Out of 8 films with (110) faces, one with a density of states near the Fermi level of 0.82 states/eV per atom is sought, within 0.04 states/eV per atom. Each candidate is calculated in turn with r2SCAN+D3(BJ) in the unnamed plane-wave code. For each candidate, the mean nearest-neighbour distance is already known from previous calculations. The table lists these values.

```
candidate      crystal structure    film  mean nearest-neighbour distance (Å)
AgSe(110)            zinc blende  10.5 Å                                 2.52
TaC(110)               rock salt  11.0 Å                                 2.17
TiSi2(110)                  Fddd   4.1 Å                                 2.43
LaSe(110)              rock salt   4.3 Å                                 2.91
IrO2(110)               I4_1/amd   6.8 Å                                 1.92
Zr4AgAu(110)              P4/mmm   6.9 Å                                 2.91
Ti4Al5Ag(110)             P4/mmm   4.0 Å                                 2.68
LiAl(110)                  Fd-3m  20.2 Å                                 2.70
```

Earlier results for films with (110) faces show that those with a larger mean nearest-neighbour distance mostly have a higher density of states near the Fermi level. This guides the choice of the next candidate.

The search starts with TaC(110), which gives 0.34 states/eV per atom. The value lies below the target, so the next candidate needs a larger mean nearest-neighbour distance. AgSe(110), with 2.52 Å, gives 0.83 states/eV per atom. The result meets the target value 0.82 states/eV per atom. This crystal is the one sought, found after two runs.